## Which of the crystals that contain silver has the wanted density

Of 11 crystals that contain silver, I want the one whose density is 7.65 g/cm³, within 0.30 g/cm³. Calculations with PBEsol in VASP are done for one candidate at a time. For all candidates the mean atomic mass is known in advance:

```
candidate,structure,mean atomic mass (u)
Ag3Pb3AsP2,P-6,120.23
AlAg4,R-3m,91.69
CuAg2PdSn2,Immm,103.85
SrLaAgTeO6,F-43m,55.80
In2AgAu11Sn2,I4/mmm,171.35
CdAgAuSiS4,I-4,71.70
AlIn3Ag4Se8,C2,89.67
Ag2Sb2TeSe3,I4/mmm,102.97
EuAg3Au2,Cmmm,144.92
NaAgPtH4,I-4m2,47.14
InAg2,P6_3/mmc,110.19
```

Earlier results for crystals that contain silver show that those with a higher mean atomic mass mostly have a higher density. This guides the choice of the next candidate. I start with AlAg4, which gives 9.27 g/cm³. That is too high, so the next candidate should have a lower mean atomic mass: CdAgAuSiS4, with 71.70 u. It gives 5.55 g/cm³. The last two results, on a straight line, call for a mean atomic mass near 82.98 u. AlIn3Ag4Se8 comes closest with 89.67 u and gives 5.63 g/cm³. Summary after three runs: the search found no crystal. With 7.65 g/cm³ as the target, the search rule and the results in hand place the wanted mean atomic mass between 89.67 u and 91.69 u, and no remaining candidate has a value there. The closest result was 9.27 g/cm³, for AlAg4.